## Setting the lattice parameter b of HfTiO4 (P2_1/m) by adjusting the pressure

I search for the pressure at which the lattice parameter b of HfTiO4 (P2_1/m) comes to 3.3212 Å, accepting a deviation of 0.0030 Å. Each run is a PET-MAD-S 1.6+D3(BJ) calculation in UPET. The settings available to me are 0, 1.5, 3 and 6 GPa, and nothing in between.

A first run at 0 GPa yields 3.3731 Å. 3 GPa is the next setting I try, because the value is too high and pressure usually shortens the lattice parameters. It yields 3.3450 Å. A linear estimate from the last two runs puts the target at about 5.5 GPa. I use the nearest setting, 6 GPa, and obtain 3.3210 Å. This satisfies the tolerance, so no further run is needed.